**Screening of films with (010) faces for a chosen ionisation energy**

The aim is an ionisation energy of 10.3 eV (within 0.1 eV) among 13 films with (010) faces. HSE06@PBE calculations in GPAW 26.7.0 treat one candidate at a time. All structures had previously been relaxed at the PBE level.

Earlier calculations give the band gap of each candidate, as listed below.

| candidate | crystal structure | film | band gap (eV) |
|---|---|---|---|
| LiSbSe2(010) | P2_1/m | 11.5 Å | 0.9 |
| InAlN2(010) | Pmc2_1 | 17.4 Å | 2.0 |
| ZnAs(010) | Pbca | 3.7 Å | 1.7 |
| ZnCdHg2S4(010) | Cm | 4.1 Å | 2.6 |
| Ca2PbO4(010) | Pbam | 14.9 Å | 2.7 |
| Al2GaP3(010) | Cc | 5.8 Å | 1.1 |
| GaAl3N4(010) | Cm | 7.9 Å | 3.6 |
| AlGa2P3(010) | Imm2 | 11.7 Å | 1.9 |
| CaF2(010) | Pnma | 5.5 Å | 8.9 |
| NbBiO4(010) | P2/c | 5.7 Å | 4.3 |
| BaSeS(010) | Cc | 7.4 Å | 2.0 |
| Ge2Sn2Te3Se(010) | Cm | 4.3 Å | 1.2 |
| AlGaTlP3(010) | Imm2 | 8.0 Å | 1.8 |

Within films with (010) faces, previous results link a larger band gap mostly to a higher ionisation energy. The next candidate is chosen with this in mind.

We begin with Ge2Sn2Te3Se(010), obtaining 4.9 eV.

Next is CaF2(010), whose band gap of 8.9 eV is larger. Its result is 10.3 eV.

After two runs, CaF2(010) is found to give 10.3 eV, which meets the target.